At which pressure does K2SrH2Br2 (P4/mmm) attain a volume per atom of 26.871 Å³, to within 0.400 Å³? This was determined from PBEsol+D3 calculations performed with GPAW. Calculations are available only at the following settings: 0, 2, 4 and 8 GPa.

The search started at 0 GPa with a result of 30.524 Å³. Because pressure lowers the volume per atom, a value that is too high indicates on which side the target lies. The next run was therefore made at 2 GPa and yielded 27.121 Å³. This lies within the tolerance of the target value, and the search therefore stops here.